Adjusting the strain along [110] under uniaxial stress to reach a target transverse strain in TaSiGe (I4mm)

Our goal is a transverse strain of −0.14 % for TaSiGe (I4mm), within 0.02 %, and the setting we can change is the strain along [110] under uniaxial stress. We find it by running PBE calculations in SIESTA 5.4.2. The settings available to us are limited to -2, -1, +1 and +2 %, so the search has to stay within these values.

As a starting point we choose +1 %, and the calculation gives −0.09 %.

The value so far is too high. We know that a crystal that is stretched in one direction usually shrinks across it, so the next setting should lie on the side this points to. We try +2 %, which gives −0.17 %.

The search ends without a matching setting. The target of −0.14 % lies between the results for +1 % and +2 %, which are neighbouring settings, but neither result is within the tolerance. The closer of the two is +2 %, with −0.17 %. A straight line between the two results would reach the target at about +1.6 %.